I want to find the strain along [11-20] under uniaxial stress at which Sr2HN (R-3m) has a volume per atom of 19.410 Å³, within 0.020 Å³. For this, I run PBEsol calculations in Quantum ESPRESSO. The protocol allows runs at -1.2, 0, +1.2 and +2.4 % and at no other settings.

At 0 %, the first calculation yields 19.167 Å³. The last run left the value too low. Given that stretching a crystal usually gives it more volume, the next setting should be +1.2 %. With it I get 19.293 Å³. The linear estimate from the last two runs is about +2.3 %. The closest setting is +2.4 %. It gives 19.419 Å³. With this the target is met, and I close the search after three runs.